This search looks for a crystal with a minimum direct gap of 1.29 eV, within 0.10 eV, among 10 crystals that contain germanium. Each candidate is calculated separately with MS2 as implemented in GPAW 26.7.0. The crystal structures had been relaxed beforehand with PBEsol. The mean atomic mass of each candidate is already known and is listed below.

```
candidate                  mean atomic mass (u)
SiGe2Sn (P-4m2)                           73.01
SiGeSn2O8 (P2/m)                          38.84
Ge3N4 (P31c)                              39.13
SiGe (P-3m1)                              50.36
HfGeO4 (Cmmm)                             52.52
GeSnO4 (Cmmm)                             42.56
Ge2CO6 (C2)                               28.14
Li2WGeS6 (R3)                             46.27
GeSnO3 (cubic perovskite)                 47.87
TiGeO4 (I4_1/a)                           30.75
```

Earlier results show that for crystals that contain germanium the minimum direct gap is mostly smaller when the mean atomic mass is higher. The choice of candidates follows this trend. Starting with SiGeSn2O8, the calculated minimum direct gap is 1.86 eV. With the value too high, the next choice is Li2WGeS6, whose mean atomic mass of 46.27 u is higher. The calculation gives 0.26 eV. A linear estimate from the last two results puts the target near a mean atomic mass of 41.49 u. The nearest remaining candidate is GeSnO4 (42.56 u), which yields 1.32 eV. This lies within the tolerance, which identifies this crystal as the one sought.